### A search over strain along [100] under uniaxial stress for a given uniaxial stress in TiFe2O5 (Cmcm)

The aim here is a uniaxial stress of −2.7 GPa for TiFe2O5 (Cmcm), accurate to 0.5 GPa, and the setting to vary is the strain along [100] under uniaxial stress. All runs use PET-OMat-S in UPET. It is worth stating the constraint explicitly: the only settings available for runs are -3, -1.5, +1.5 and +3 %.

Starting at +3 %, we find 4.6 GPa. The value so far is too high. Since more stretching needs more tensile stress, the next setting should lie on the side this indicates, and so we take +1.5 %, which gives 2.2 GPa. The straight line through the two most recent results crosses the target close to −1.6 %. So we run at −1.5 %, the nearest setting, and get −2.7 GPa. This result is within the tolerance, so the search is finished.